The task is to find which of 12 films that contain copper has a work function of 4.3 eV, within 0.1 eV. We calculate the work function one candidate at a time with PBEsol in GPAW 26.7.0.

For each candidate, the mean nearest-neighbour distance is known from earlier calculations and appears in the following table.

```
candidate	crystal structure	film	mean nearest-neighbour distance (Å)
ScCu2PS2(100)	I4/mmm	5.5 Å	2.2840
YCu(110)	–	7 Å, Y at the surface	2.8745
CuSe2(010)	Pnnm	6.1 Å	2.4228
ScCu(010)	Cmcm	4.9 Å	2.6297
ZrCuSiP(100)	P4/nmm	3.6 Å	2.3698
CoCu2(001)	I4/mmm	11.0 Å	2.4591
CuAu2(110)	–	9 Å, Cu at the surface	2.5673
CuPd3(100)	I4/mmm	5.7 Å	2.6425
InCuAg2(100)	I-4m2	6.1 Å	2.7621
ZrAlCu(001)	–	11 Å, Al at the surface	2.6703
HfCu2P2(0001)	P-3m1	18.3 Å	2.3303
ZrCu2P2(0001)	P-3m1	18.3 Å	2.3342
```

Among films that contain copper, those with a larger mean nearest-neighbour distance mostly have a smaller work function, according to earlier results. We use this to choose the next candidate.

1. The first calculation, for CuPd3(100), returns a work function of 5.1 eV.
2. Too high. The next choice is YCu(110), with a larger mean nearest-neighbour distance of 2.8745 Å, and it returns 3.2 eV.
3. From the last two results, a linear estimate gives a mean nearest-neighbour distance of about 2.7402 Å. The closest candidate left is InCuAg2(100) (2.7621 Å), which gives 4.3 eV.

This crystal satisfies the target of 4.3 eV within the tolerance, and the search closes after three runs.